Which biaxial strain in the (001) plane brings the Poisson's ratio of B3AsN2 (I-4m2) to 0.1499, give or take 0.0010? The calculations below, done with PBEsol in Quantum ESPRESSO, settle it. As for the grid, it covers -1.6, -0.8, 0, +0.8 and +1.6 % and nothing in between, since no other settings could be run.

I began at -1.6 % and got 0.1744. With the first run at the end of the range already too high, the search could only move one way. Running -0.8 % gave 0.1678. Based on a straight line through the previous two runs, about +1.37 % should do it. Running at +1.6 %, the nearest option, gives 0.1503. That is within tolerance of the target, so the search stops here.